### Finding a crystal with a chosen substitution energy among gallium-doped crystals

Which of these 10 gallium-doped crystals has a substitution energy of -0.48 eV, within 0.10 eV? We calculate the substitution energy for one candidate at a time, using PBEsol in VASP.

Here is the distance to the site's neighbours for each candidate, as found in earlier calculations:

\begin{tabular}{lrrr}
\hline
candidate & crystal structure & defect & mean distance to neighbours (Å) \\
\hline
Ni2SiO4 & spinel & Ga-doped, cell of 28 atoms & 1.87 \\
CdNi3C & Pm-3m & Ga-doped, cell of 40 atoms & 2.57 \\
ScInO3 & R3c & Ga-doped, cell of 40 atoms & 2.06 \\
HgPt3 & Cu3Au type & Ga-doped, cell of 32 atoms & 2.76 \\
GeSn3O8 & P2 & Ga-doped, cell of 24 atoms & 2.01 \\
HfSn3O8 & Pmmm & Ga-doped, cell of 24 atoms & 2.01 \\
CaAl9CoAu & P-6m2 & Ga-doped, cell of 24 atoms & 2.80 \\
MgCdHgS3 & P3m1 & Ga-doped, cell of 24 atoms & 2.32 \\
Zr2Si & I4/mcm & Ga-doped, cell of 24 atoms & 2.79 \\
SiC & P6\_3mc & Ga-doped, cell of 32 atoms & 1.99 \\
\hline
\end{tabular}

Here is a helpful pattern from earlier results: among gallium-doped crystals, the substitution energy mostly falls as the distance to the site's neighbours rises. So we let the distance to the site's neighbours guide our choice.

The first candidate is Ga-doped CdNi3C, which gives -0.99 eV.

That is too low, so next we try a crystal with a smaller distance to the site's neighbours: Ga-doped MgCdHgS3, whose distance to the site's neighbours is 2.32 Å. It gives -0.46 eV.

That is the crystal we wanted. The search ends here.